Steering the volume per atom of TaNb4C5 (R-3m) with the biaxial strain in the (0001) plane

This search looks for the biaxial strain in the (0001) plane that gives TaNb4C5 (R-3m) a volume per atom of 11.68 Å³, within 0.03 Å³. Each run is a calculation with PBE in VASP. The calculations could be run only at 0, +1.5, +3 and +4.5 %.

The search begins at 0 %, which gives 11.26 Å³. So far the value is too low. Physics tells us that stretching a crystal usually gives it more volume. That points the search toward +3 %. The run there gives 11.69 Å³. The value falls within the tolerance. With two runs, the search is complete.